Finding the biaxial strain in the (001) plane that gives CoSi2 (fluorite) a target strain normal to the plane

The task is to find the biaxial strain in the (001) plane at which CoSi2 (fluorite) has a strain normal to the plane of 2.12 %, within 0.20 %. Calculations with r2SCAN in the unnamed plane-wave code provide the answer. For this task, you pick your runs from -1.6, -0.8, +0.8 and +1.6 % and from nothing else.

You start at +1.6 % and obtain -1.85 %. So far the result is too low. We know that a crystal that is stretched in a plane usually gets thinner across it. This tells us which side to search, and the next run uses +0.8 %, which gives -0.97 %. A linear estimate from the last two runs points to about -2.01 %. You take the closest setting, -1.6 %, and get 2.16 %. That meets the target within the tolerance. The search ends here, after three runs.

For reference, the table below repeats each run from this section in the order in which it was performed.

```json
[
  {"strain (%)": 1.6, "normal strain (%)": -1.85},
  {"strain (%)": 0.8, "normal strain (%)": -0.97},
  {"strain (%)": -1.6, "normal strain (%)": 2.16}
]
```